Finding the pressure that gives MgZnSn2O6 (R3) a chosen volume per atom

At what pressure does the volume per atom of MgZnSn2O6 (R3) come to 11.034 Å³, within 0.030 Å³? To answer this, we carried out rigid-ion Morse calculations with LAMMPS 22 Jul 2025. Only the settings 0, 2, 4, 6 and 8 GPa are accessible in these calculations.

A first run at 0 GPa gives 11.335 Å³. At this point the value is too high. It is known that pressure lowers the volume per atom. Following this, we chose 4 GPa, which gives 11.054 Å³. With this, the target of 11.034 Å³ is met within the tolerance, and the search is finished after two runs.